How the biaxial strain in the (0001) plane changes the maximum zone-centre phonon frequency without LO shift of HfTiSi (P6_3/mmc)

The target is a maximum zone-centre phonon frequency without LO shift of 330.5 cm⁻¹ for HfTiSi (P6_3/mmc). A deviation of up to 3.0 cm⁻¹ is acceptable. We change the biaxial strain in the (0001) plane and calculate with PET-OMAD-S in UPET 0.3.1. Keep in mind that only a few settings are available. They are -1.2, 0, +1.2 and +2.4 %.

First we try 0 %. We obtain 347.9 cm⁻¹. This value is too high. One run does not tell us which way to go. So we make a second run at +1.2 %, which gives 329.1 cm⁻¹. This is within the tolerance. So the search stops here. One last step is an interpolation between the runs. By that estimate, exactly 330.5 cm⁻¹ lies at about +1.11 %.